Goal: among 15 crystals of two elements, find one whose minimum optical phonon frequency is 86.38 cm⁻¹ within 6.00 cm⁻¹. Calculations use PBE in SIESTA, one crystal at a time.

The table lists the bulk modulus of each candidate from earlier calculations.

| candidate | bulk modulus (GPa) |
|---|---|
| Co2P (antifluorite) | 228.35 |
| AlCd7 (P4/mmm) | 59.09 |
| Ta3Nb (Fm-3m) | 196.69 |
| BaO2 (I4/mmm) | 66.23 |
| SiGe (NiAs type) | 74.72 |
| Ag3Sb (Cu3Au type) | 82.88 |
| ZrN (NiAs type) | 241.80 |
| YIn3 (Cu3Au type) | 55.52 |
| TaCu (WC type) | 165.63 |
| Cd7Ge (P4/mmm) | 59.06 |
| Li3Hg (Fm-3m) | 33.92 |
| Al3Co (P4/mmm) | 109.05 |
| Ni2Cu3 (C2/m) | 167.33 |
| Ba4Sr (I4/m) | 18.05 |
| NiRu (P4/mmm) | 257.16 |

In crystals of two elements, a higher minimum optical phonon frequency mostly goes with a higher bulk modulus, according to earlier results. This guides the search.

We start with Ba4Sr, which gives 62.01 cm⁻¹. Below target. YIn3 has a higher bulk modulus, 55.52 GPa, and gives 89.27 cm⁻¹. This crystal fits, and the search is done after two runs.